For TaNbC (P2/m), which biaxial strain in the (001) plane brings the strain normal to the plane to 0.52 %, give or take 0.07 %? We find out by running PBEsol in GPAW. Only the settings -1, -0.5, +0.5 and +1 % can actually be computed here.

Starting at +0.5 %, we obtain −0.36 %. We are too low at the moment. Recall that a crystal that is stretched in a plane usually gets thinner across it. Following that, we try −0.5 % next, which gives 0.37 %. Still short of the target, so we push on to −1 %, which gives 0.74 %. So the search ends without a match. Between −1 % and −0.5 % the result crosses 0.52 %, yet both results miss the tolerance. We report −0.5 %, which gives 0.37 %, as the closest. A linear estimate puts the target at about −0.70 %.